We are given 9 films with (11-20) faces. We look for one whose ionisation energy equals 6.5 eV to within 0.1 eV. Each candidate is calculated separately with PBE in CP2K. All crystal structures had been optimized with r2SCAN before the calculations.

We already know the band gap for every candidate from earlier calculations. They are collected in the following table.

<table>
<tr><th>candidate</th><th>crystal structure</th><th>film</th><th>band gap (eV)</th></tr>
<tr><td>LaYO3(11-20)</td><td>P-3m1</td><td>7.5 Å</td><td>2.79</td></tr>
<tr><td>LuGaO3(11-20)</td><td>R3c</td><td>10.8 Å</td><td>2.79</td></tr>
<tr><td>Cd2HgTeS2(11-20)</td><td>P3m1</td><td>8.6 Å</td><td>1.27</td></tr>
<tr><td>Ga4SbAsP2(11-20)</td><td>R3m</td><td>8.1 Å</td><td>1.02</td></tr>
<tr><td>MgZnSe2(11-20)</td><td>P3m1</td><td>10.4 Å</td><td>2.29</td></tr>
<tr><td>GaIn4P5(11-20)</td><td>R3m</td><td>8.2 Å</td><td>1.40</td></tr>
<tr><td>CdPbSeS(11-20)</td><td>P3m1</td><td>6.1 Å</td><td>1.13</td></tr>
<tr><td>Na2PdC2(11-20)</td><td>P-3m1</td><td>8.9 Å</td><td>0.63</td></tr>
<tr><td>Al2O3(11-20)</td><td>R3m</td><td>10.6 Å</td><td>3.45</td></tr>
</table>

We can use a trend found in earlier results for films with (11-20) faces. In these crystals, the ionisation energy is mostly higher where the band gap is larger. That guides our choice.

Step 1: calculate Cd2HgTeS2(11-20). The result is 5.4 eV. We are below the target. We therefore move to a larger band gap. The candidate LaYO3(11-20) has 2.79 eV and gives 4.1 eV. For LaYO3(11-20), the value went the wrong way. So the band gap does not fully determine the outcome. The search goes on. We are below the target. We therefore move to a larger band gap. The candidate Al2O3(11-20) has 3.45 eV and gives 6.6 eV. The value matches the target within the tolerance. This crystal is the one sought, found after three runs.